Locating a required maximum gap near the Fermi level among antimony-doped crystals that contain sulfur

Find, among 13 antimony-doped crystals that contain sulfur, one with a maximum gap near the Fermi level of 0.27 eV within 0.06 eV. Each candidate is calculated in turn with r2SCAN in VASP 6.6.1.

Start from change in volume per atom, known for each candidate from earlier calculations.

```
candidate   crystal structure                      defect  change in volume (%)
Ag3PS4                 Pmn2_1  Sb-doped, cell of 32 atoms                  1.42
AlAgS2                  I-42d  Sb-doped, cell of 32 atoms                  2.40
Al4SeC2S                  I-4  Sb-doped, cell of 64 atoms                  1.00
CdS2                     Pa-3  Sb-doped, cell of 24 atoms                  2.97
Mg2Hg2SeS3               Fmm2  Sb-doped, cell of 32 atoms                  2.28
Sr2SeS                 P4/mmm  Sb-doped, cell of 32 atoms                  1.76
Mg2Pb4SeS5               P3m1  Sb-doped, cell of 36 atoms                 -0.89
SnS                      Pnma  Sb-doped, cell of 32 atoms                 -1.14
LiHS                   Pmc2_1  Sb-doped, cell of 24 atoms                  6.45
Pb5Se4S                  R-3m  Sb-doped, cell of 30 atoms                 -0.67
SiS2                    I-42d  Sb-doped, cell of 24 atoms                  5.07
MgS                 rock salt  Sb-doped, cell of 54 atoms                  1.99
Zn5Te4S                   R3m  Sb-doped, cell of 40 atoms                  2.01
```

Use the trend found earlier for antimony-doped crystals that contain sulfur: a larger change in volume per atom mostly means a larger maximum gap near the Fermi level.

First, Sb-doped CdS2. Its maximum gap near the Fermi level comes out as 1.07 eV. This is too high, so a crystal with a smaller change in volume per atom comes next: Sb-doped Mg2Pb4SeS5, with a change in volume per atom of -0.89 %. It gives 0.26 eV. This crystal meets the tolerance and ends the search.